Among 11 films that contain germanium, one with an ionisation energy of 8.153 eV within 0.200 eV is searched for. Each candidate is calculated in turn with revTPSS using VASP. Relaxation of the crystal structures had been carried out with PBEsol in advance.

Values of band gap already calculated for the candidates are collected in the following table.

```
candidate          crystal structure              film  band gap (eV)
Sc2GeTe2Se2(100)                Imm2             8.4 Å           0.42
GeC(10-10)                  wurtzite  14.0 Å, H-capped           2.43
GeSn2Te2Se(11-20)               P3m1             8.5 Å           0.61
Si2GeN4(010)                  P2_1/m             7.4 Å           1.24
GePbSeS(100)                  Pmn2_1             8.1 Å           0.98
Ge2TeS(11-20)                    R3m             6.0 Å           0.52
GeO2(001)                     rutile             5.8 Å           2.48
SiGe(110)                zinc blende   3.9 Å, H-capped           2.21
Ge5Te2Se2S(010)                   Cm             4.0 Å           0.96
SiGeO4(110)                   C222_1             5.0 Å           4.55
GeSnO4(100)                     Cmmm            12.9 Å           0.97
```

Among films that contain germanium, a larger band gap has mostly been found together with a higher ionisation energy in earlier calculations, and the search is guided accordingly.

The first candidate is GeSn2Te2Se(11-20), with an ionisation energy of 4.606 eV. This is too low, so a crystal with a larger band gap is taken next: GeO2(001), with 2.48 eV. It gives 8.256 eV. With two runs made in total, this crystal is identified as the one sought.